Calculations with PET-MAD-S 1.6 in UPET 0.3.1 are run on 9 crystals of space group Pmc2_1 in turn. The aim is a density of 11.2 g/cm³. The tolerance is 0.2 g/cm³. The table below gives the known mean atomic mass of each candidate.

```
candidate	mean atomic mass (u)
CoNiSiGe	54.6
NiPtGe2	99.8
CdHgS2	94.3
Mg2SeS	39.9
GaInN2	53.1
Ti3NiSi4	39.3
ScHfB2	61.3
HfTiBC	62.3
ZrSiC2	35.8
```

For crystals of space group Pmc2_1, earlier results show a trend. Where the mean atomic mass is higher, the density is mostly higher. The choice of candidates follows this trend.

The first candidate is HfTiBC. Its density comes out as 9.4 g/cm³. The value falls short of the target. A crystal with a higher mean atomic mass is chosen next: CdHgS2, at 94.3 u. It gives 6.1 g/cm³. CdHgS2 breaks the expected tendency. Its result is further from the target than before. The mean atomic mass is therefore not the only factor. Since the value is too low, the next crystal needs a higher mean atomic mass. NiPtGe2 has a mean atomic mass of 99.8 u. Its calculated value is 11.2 g/cm³. The target of 11.2 g/cm³ is met by this crystal. The search stops after three runs.